# The Young's modulus of crystals that contain magnesium: selection of a crystal with the wanted value

The search covers 10 crystals that contain magnesium, with a target Young's modulus of 281 GPa and a tolerance of 7 GPa. Calculations are made with PBE in the unnamed code, one candidate at a time. From previous calculations, the formation energy is available for each candidate. These values are given below.

```
candidate   structure  formation energy (eV/atom)
MgCo2O4          Pmmn                      -1.467
MgZnCd2S3O         Pm                      -0.970
MgCuP           P-62m                      -0.440
Mg3Zn2O5         Immm                      -2.120
MgZnSe2           R3m                      -0.967
MgZnSe2          P3m1                      -0.967
MgO         rock salt                      -2.683
Mg3ZnSe4        Pm-3m                      -1.023
La4Mg3Zn        Im-3m                      -0.147
Mg2InSn          Cmmm                      -0.117
```

Earlier results for crystals that contain magnesium show that those with a higher formation energy mostly have a lower Young's modulus. This is used to guide the choice of candidates.

First, MgZnSe2 (P3m1) is calculated. Its Young's modulus is 52 GPa.

This is too low, so a crystal with a lower formation energy is taken next: MgO, with -2.683 eV/atom. It gives 279 GPa.

With two runs made in total, this crystal is identified as the one sought.